Screening crystals of space group I-4m2 for a target effective electron mass

The task is to identify which of 9 crystals of space group I-4m2 has an effective electron mass of 4.4 mₑ, within 0.1 mₑ. The effective electron mass is calculated with SCAN in VASP, one candidate at a time. Prior to these calculations, all structures were relaxed with PBEsol. The table below lists the band gap of the candidates, taken from earlier calculations.

```
candidate,band gap (eV)
B5SbAs2P2,0.545
KMnAuS2,0.608
AlIn2Sb2P,0.472
ScAl2N3,2.914
Al5SbAs2P2,1.171
Zn5TeSe2S2,1.618
Ga2InAs2P,0.681
Ga5SbAs2P2,0.717
TaNbB2O8,3.425
```

In earlier results for crystals of space group I-4m2, the crystals with a larger band gap mostly also have a larger effective electron mass. The search makes use of this.

The first calculation, for B5SbAs2P2, gives 0.3 mₑ. Since the result is too low, the search moves to a larger band gap. The candidate TaNbB2O8, whose band gap is 3.425 eV, gives 4.4 mₑ. This crystal therefore meets the target of 4.4 mₑ, and the search concludes after two runs.